Screening crystals of three elements for a chosen minimum direct gap

Calculations with PBE0@PBE in GPAW were run on 13 crystals of three elements, one at a time, to find one whose minimum direct gap reached 2.57 eV within 0.07 eV. The calculations started from structures already relaxed with r2SCAN+D3(BJ).

Listed below is the mean atomic mass of each candidate, known in advance.

```
candidate  structure  mean atomic mass (u)
Ga2SeS           R3m                 62.62
Ge2CO2         I-4m2                 37.85
In2TeSe         P3m1                109.05
Pd3P2S8        P-3m1                 49.05
AsSI            Pnma                 77.96
CdSnS2           R3m                 73.81
HfSeS             Cm                 96.51
AgNO2           Imm2                 38.47
Zr2Se3S           Cm                 75.24
ZrSn3S8         C2/m                 58.65
In3Se2S           Cm                 89.08
Ga5InTe6          Cm                102.42
In6Se5S           Cm                 92.99
```

Previous results for crystals of three elements had shown that the minimum direct gap was mostly smaller where the mean atomic mass was higher. This was used to pick candidates.

1. The search began with HfSeS. Result: 2.48 eV.
2. Below target, so the search went to In6Se5S, whose mean atomic mass of 92.99 u is lower. Result: 1.72 eV.
3. The run on In6Se5S did not follow the rule of thumb and took the result away from the target. Other factors besides the mean atomic mass were at work. The search went on. Since the value was too low, the next candidate needed a lower mean atomic mass. CdSnS2, at 73.81 u, was run and gave 1.97 eV.
4. Too low, so a crystal with a lower mean atomic mass was taken next: ZrSn3S8 (mean atomic mass 58.65 u). It gave 2.55 eV.

That matched the target of 2.57 eV within the tolerance, and the search among crystals stopped here.